Finding a crystal with a chosen shear modulus among crystals of three elements

The question here is which of 10 crystals of three elements has a shear modulus of 108 GPa, within 3 GPa. We calculate the shear modulus for one candidate at a time, using GFN1-xTB in tblite 0.8.0. We start from results that are already available. Earlier calculations give the following values of mean nearest-neighbour distance for the candidates.

\begin{tabular}{lrr}
\hline
candidate & structure & mean nearest-neighbour distance (Å) \\
\hline
AlGa4As5 & Imm2 & 2.4661 \\
Al3As2P & Cmc2\_1 & 2.3832 \\
Ga5SbAs4 & Imm2 & 2.5097 \\
V4CN3 & Pmmm & 2.0284 \\
Si6GeSn5 & P31m & 2.4664 \\
HfSi5N8 & F-43m & 1.8908 \\
Al5As4P & Imm2 & 2.3950 \\
Si5Sn2Pb & Cmm2 & 2.4979 \\
B4AsP3 & Amm2 & 1.9878 \\
In5As3P2 & R3m & 2.5971 \\
\hline
\end{tabular}

In crystals of three elements, as earlier results show, the shear modulus mostly decreases as the mean nearest-neighbour distance becomes larger. This served as our guide in the search. Our first candidate, In5As3P2, gives a shear modulus of 18 GPa. The last result falls short, so we go to V4CN3, where the mean nearest-neighbour distance is smaller (2.0284 Å). The calculation gives 83 GPa. Too low, so we move to a smaller mean nearest-neighbour distance. The candidate HfSi5N8 has 1.8908 Å and gives 108 GPa. The search stops at HfSi5N8, whose result of 108 GPa meets the target. It took three runs in all.